The task is to find the biaxial strain in the (100) plane at which Sb2Se3 (Pnma) has an in-plane stress of -0.854 GPa, within 0.090 GPa. The runs use PET-MAD-S 1.6+D3(BJ) in UPET 0.3.1. Only the following settings are available: -1.5, -0.75, +0.75 and +1.5 %.

The first run is at +0.75 %. It gives 0.415 GPa. Because more stretching needs more tensile stress and the current value is too high, the next setting to try is -0.75 %. This yields -0.460 GPa. A straight line through the last two runs reaches the target at about -1.43 %. The nearest available setting is -1.5 %. It gives -0.916 GPa. That meets the tolerance, and the search stops after three runs.

All runs are collected below. They appear in the order in which they were made.

```
strain (%)  in-plane stress (GPa)
0.75                        0.415
-0.75                      -0.460
-1.5                       -0.916
```